The biaxial strain in the (0001) plane giving MnO (R-3m) a density of 5.421 g/cm³ (within 0.010 g/cm³) is sought. Each run uses PBE in Quantum ESPRESSO. Runs are available only at -3, -2, -1 and 0 %.

First run at −1 % gives 5.449 g/cm³. The result is too high, and stretching a crystal usually lowers its density. That points to 0 %, which was run next and gives 5.396 g/cm³. The two neighbouring settings −1 % and 0 % bracket the target of 5.421 g/cm³, yet both results are outside the tolerance, so the search stops here. Nearest result: 5.396 g/cm³, for 0 %. Linear estimate of where the target would be reached: −0.5 %.